The question here is which of the 10 crystals of space group R-3 that contain oxygen comes to a minimum direct gap of 5.5 eV, to within 0.1 eV. Calculations are done one candidate at a time, with LDA in GPAW. The crystal structures had been relaxed beforehand with PBE, not with the method used for these calculations. The mean atomic mass of each candidate is already known and is listed below.

| candidate | mean atomic mass (u) |
|---|---|
| Ba2TaBiO6 | 76.06 |
| MgGeO3 | 28.99 |
| TiZnO3 | 32.25 |
| LiTaO3 | 47.18 |
| Ba2BiSbO6 | 70.14 |
| KTaO3 | 53.61 |
| NaTaO3 | 50.39 |
| Ba2LaSbO6 | 63.13 |
| Al2O3 | 20.39 |
| Li8HfO6 | 22.00 |

Earlier work on crystals of space group R-3 that contain oxygen suggests that their mean atomic masses and minimum direct gaps mostly move in opposite directions, a higher mean atomic mass going with a smaller minimum direct gap. That guided the selection here.

The first candidate is Ba2TaBiO6, with a minimum direct gap of 2.5 eV.

Too low. Moving to a lower mean atomic mass, the search takes Al2O3, at 20.39 u, which returns 5.5 eV.

As this is close enough to the target of 5.5 eV, no further crystals were examined.